Setting the minimum direct gap of S (P3_221) by adjusting the biaxial strain in the (0001) plane

This search targets a minimum direct gap of 2.51 eV (within 0.01 eV) for S (P3_221) by varying the biaxial strain in the (0001) plane. All runs use r2SCAN+D4 in VASP. Only the settings -0.75, 0, +0.75 and +1.5 % could be computed, so the answer has to be chosen from among them.

My first run, at 0 %, gives 2.43 eV. Since the result is too low and one run does not indicate the direction, I add a run at -0.75 %, which gives 2.39 eV. A straight line through the last two runs reaches the target at about +1.50 %. The nearest available setting is +1.5 %, which gives 2.51 eV. The result agrees with 2.51 eV within the tolerance, which concluded the search. In total I made three runs.